I wanted to know at which share of Re replaced by Os the mean nearest-neighbour distance of Re (hcp) would come to 2.698 Å, within 0.003 Å. This was worked out with LDA calculations in GPAW. Calculations could be done only for the settings 0, 12.5, 50, 87.5 and 100 %, and no values between or beyond these were available.

The first run, at 50 %, gave 2.666 Å. The value was below the target. Since one run could not show the direction, a second run was made at 100 %, which gave 2.646 Å. The last step had moved the result away from the target, so the search turned to the other side. The run at 12.5 % gave 2.698 Å. Since this lay within the tolerance, no further runs were needed, and three runs had been made in total.